This search fixes the share of Si replaced by Ga for which MoSi (P2_13) reaches a distance to the site's neighbours of 2.7754 Å, give or take 0.0010 Å. Calculations: PET-OMAD-S, UPET. The setup allows runs at 0, 6.25, 12.5 and 25 % and at no other settings.

Starting point 12.5 %. Result: 2.7975 Å. Above target, direction unknown. Second run at 25 %: 2.8004 Å. Wrong direction. The next run at 6.25 %, on the opposite side, gives 2.7965 Å. The trend is right but the step too small. We push on to 0 % and obtain 2.7757 Å. This is within the tolerance, so the search stops here.